### Finding the share of V replaced by Ti that gives VMnB (Fmmm) the wanted volume per atom

Question: at which share of V replaced by Ti does VMnB (Fmmm) reach a volume per atom of 9.653 Å³, to within 0.020 Å³? The answer comes from SevenNet-l3i5 calculations run in SevenNet. We only have calculations at 0, 25, 50, 75 and 100 %, so those are the settings to choose from.

The search begins at 50 %, with a result of 9.909 Å³. This is too high. A single run can't tell us which way to move, so the next run is at 75 %, giving 9.970 Å³. That moved away from the target, so we switch to the other side and try 0 %, which gives 9.665 Å³. That is within the tolerance, so the search stops here.